Our task is to find, among 11 crystals of space group Cmc2_1, a crystal with a minimum direct gap of 0.476 eV, within 0.100 eV. Each candidate gets its own PBEsol calculation in VASP.

From earlier calculations we already have the mean nearest-neighbour distance of each candidate, and we put them in a table.

```
candidate  mean nearest-neighbour distance (Å)
BaCa2P2                                 2.9227
Ba2YInSe5                               2.7967
LiGe2N3                                 1.8652
Mg3Se2S                                 2.4883
Cu2SiO3                                 1.7112
Cd3TeS2                                 2.5773
Ba2CdAs2                                2.9391
BaSr2Sb2                                3.3034
Na2GeO3                                 1.9310
Na2Se3                                  2.6820
MgGeO2                                  1.9325
```

Among crystals of space group Cmc2_1, a larger mean nearest-neighbour distance mostly goes with a smaller minimum direct gap, judging by earlier results. That guides our choice here.

We start with BaCa2P2, and its minimum direct gap comes out at 0.916 eV.

Since we're above the target, we try BaSr2Sb2, with its larger mean nearest-neighbour distance of 3.3034 Å. It gives 0.539 eV.

So this is the crystal we are looking for, and we stop after two runs.